### Screening crystals of two elements by density

The question is which of 12 crystals of two elements has a density of 1.4 g/cm³, within 0.3 g/cm³. The density is calculated with PET-OMAD-S in UPET 0.3.1, one candidate at a time. For each candidate, the table gives the mean atomic mass, which is known in advance.

```
candidate	structure	mean atomic mass (u)
ScF3	Fm-3m	25.5
In2Au	antifluorite	142.2
Nb3Mo	Fm-3m	93.7
ZrC	R-3m	51.6
PtGe	P2_13	133.9
In2Cu	I4/mcm	97.7
ZrIn	Pnma	103.0
TlS	I4/mcm	118.2
Na2O	Pn-3m	20.7
Ta2O5	Pmmn	63.1
Rb3As	P6_3/mmc	82.8
LiZn	Fd-3m	36.2
```

Among crystals of two elements, a higher mean atomic mass has generally gone together with a higher density in earlier results, which helps to decide which candidate to try.

Starting with In2Au, the calculation gives 10.1 g/cm³. To bring the result down, a crystal with a lower mean atomic mass is needed, and ScF3, with a mean atomic mass of 25.5 u, gives 4.6 g/cm³. That is too high, so a crystal with a lower mean atomic mass is chosen next: Na2O, whose mean atomic mass is 20.7 u. It gives 1.6 g/cm³. The value is close enough to the target of 1.4 g/cm³, so the search ends with this crystal.